To identify which of 14 crystals that contain silicon has a Young's modulus of 116.9 GPa within 8.0 GPa, we compute the Young's modulus of individual candidates sequentially with PET-OMAD-S in UPET. Previously calculated values of the formation energy are available for all candidates and are reported in the table that follows.

```
candidate           formation energy (eV/atom)
Zr3HfSi8 (Amm2)                        -0.7398
Mg2ZnSi3N6 (P31m)                      -0.8555
PdPtSi2 (Pmc2_1)                       -0.6816
SiGe3Sn2 (Cm)                           0.0542
Si7Ge5 (P3m1)                           0.0137
HfNbSi4 (Amm2)                         -0.5993
HfTi2WSi4 (Pm)                         -0.6765
CaRh2Si2 (I4/mmm)                      -1.0222
CaCu2SiTe4 (I-42m)                     -0.3419
Cu2HgSiTeSeS2 (Cm)                     -0.2839
BaLaAl2Si2 (P6mm)                      -0.3802
ZrNbSiGe (Pmm2)                        -0.5046
Ti3Ta3Si4 (Amm2)                       -0.7988
Si4GeSn3 (Cmm2)                         0.1204
```

For crystals that contain silicon, prior data suggest that the formation energy and the Young's modulus move in opposite directions: a higher formation energy mostly coincides with a lower Young's modulus. This relation is used to guide the search.

The initial candidate, SiGe3Sn2, returns a Young's modulus of 73.3 GPa. The value lies below the target. The next candidate, Cu2HgSiTeSeS2, has a lower formation energy of -0.2839 eV/atom and gives 61.9 GPa. Contrary to the rule of thumb, Cu2HgSiTeSeS2 moved the result away from the target. Evidently the formation energy does not account for everything, and the search goes on. With the result too low, ZrNbSiGe is selected for its lower formation energy (-0.5046 eV/atom). Its calculated value is 117.1 GPa. The calculated value for ZrNbSiGe, 117.1 GPa, fulfils the target of 116.9 GPa, ending the search after three runs.